At which strain along [100] under uniaxial stress does the band gap of Cr2Ag6BrClO8 (P4mm) reach 0.845 eV? A deviation of 0.003 eV is allowed. The runs use PBE in SIESTA. The geometries were not relaxed in this step. They had been relaxed with LDA before. The settings at which a calculation may be performed are restricted to -3, -2, -1 and 0 %.

The first run is at 0 %. It gives 0.852 eV.
An end setting was tried first, and the value was too high. The remaining settings all lie on one side of it. Next comes -1 %, which gives 0.844 eV.
This is within the tolerance. The search ends here.
Exactly 0.845 eV lies at about -0.88 %. This follows from interpolating between the runs.